### The electron affinity of films with (110) faces and a search for a target value

The question here is which of 13 films with (110) faces has an electron affinity of 2.71 eV, within 0.10 eV. The electron affinity is calculated one candidate at a time with r2SCAN+D3(BJ) in VASP 6.6.1. Before these calculations, the crystal structures were relaxed with r2SCAN, which is another method. The table below lists the band gap of each candidate, taken from earlier calculations.

```json
[
  {"candidate": "SnSeS(110)", "crystal structure": "Imma", "film": "10.6 Å", "band gap (eV)": 0.9},
  {"candidate": "AlAs(110)", "crystal structure": "zinc blende", "film": "18.1 Å", "band gap (eV)": 1.3},
  {"candidate": "Mg2Si(110)", "crystal structure": "antifluorite", "film": "9.0 Å", "band gap (eV)": 0.8},
  {"candidate": "CsKF2(110)", "crystal structure": "P4/mmm", "film": "11.4 Å", "band gap (eV)": 5.2},
  {"candidate": "CuCl(110)", "crystal structure": "zinc blende", "film": "9.4 Å", "band gap (eV)": 1.5},
  {"candidate": "Na3BrCl2(110)", "crystal structure": "I4/mmm", "film": "11.4 Å", "band gap (eV)": 5.6},
  {"candidate": "BaO2(110)", "crystal structure": "I4/mmm", "film": "16.0 Å", "band gap (eV)": 2.7},
  {"candidate": "InAs(110)", "crystal structure": "zinc blende", "film": "8.6 Å", "band gap (eV)": 1.2},
  {"candidate": "NaH(110)", "crystal structure": "rock salt", "film": "6.8 Å", "band gap (eV)": 3.5},
  {"candidate": "CsTlICl(110)", "crystal structure": "P4mm", "film": "10.3 Å", "band gap (eV)": 3.3},
  {"candidate": "AlN(110)", "crystal structure": "zinc blende", "film": "9.3 Å", "band gap (eV)": 3.2},
  {"candidate": "Li2SiO3(110)", "crystal structure": "Cmc2_1", "film": "9.3 Å", "band gap (eV)": 4.9},
  {"candidate": "Na3Sb(110)", "crystal structure": "Fm-3m", "film": "10.7 Å", "band gap (eV)": 0.7}
]
```

Earlier results for films with (110) faces show that those with a larger band gap mostly have a lower value of the electron affinity. This was used to guide the choice of candidates.

The search starts with CsTlICl(110), which gives 1.89 eV. The result lies below the target, so BaO2(110) is tried next, as its band gap is smaller (2.7 eV). It gives 0.62 eV. Here the rule of thumb fails, because the result for BaO2(110) moved away from the target. The band gap alone does not decide the outcome, so the search continues. Since the result is below the target, a crystal with a smaller band gap is chosen next. This is Na3Sb(110), whose band gap is 0.7 eV, and it gives 2.68 eV. This matches the target of 2.71 eV within the tolerance, so the search among the crystals ends here.